**Selection by elastic constant C44 from crystals of space group R3m that contain gallium**

For 11 crystals of space group R3m that contain gallium I look for an elastic constant C44 of 7.9 GPa, allowing 0.9 GPa. The elastic constant C44 is calculated in UPET with PET-MAD-S 1.6, one candidate after another. From earlier calculations, the candidates have the formation energies shown here.

```json
[
  {"candidate": "Al2GaInBP5", "formation energy (eV/atom)": -0.3637},
  {"candidate": "Al2GaIn2As5", "formation energy (eV/atom)": -0.4600},
  {"candidate": "Ga2In2Sb3P", "formation energy (eV/atom)": -0.1792},
  {"candidate": "Al2GaIn2N5", "formation energy (eV/atom)": -0.7272},
  {"candidate": "Ga3InSb2N2", "formation energy (eV/atom)": 0.1070},
  {"candidate": "AlGa3TlP5", "formation energy (eV/atom)": -0.3955},
  {"candidate": "GaIn3Sb4", "formation energy (eV/atom)": -0.2236},
  {"candidate": "Al2GaIn2P5", "formation energy (eV/atom)": -0.5171},
  {"candidate": "GaIn4As3N2", "formation energy (eV/atom)": -0.1171},
  {"candidate": "K2Mg3Ga3", "formation energy (eV/atom)": 0.1361},
  {"candidate": "Al3Ga4As4P3", "formation energy (eV/atom)": -0.5477}
]
```

In earlier results for crystals of space group R3m that contain gallium, crystals with a higher formation energy mostly had a lower elastic constant C44. I rely on this when picking the next candidate.

1. A first calculation, for AlGa3TlP5, gives an elastic constant C44 of 36.6 GPa.
2. To bring the value down I take Ga3InSb2N2, whose formation energy of 0.1070 eV/atom is higher. It yields 27.7 GPa.
3. The value exceeds the target. Next comes K2Mg3Ga3, with a higher formation energy of 0.1361 eV/atom, and it gives 7.6 GPa.

With this result the crystal matches the target, and I stop.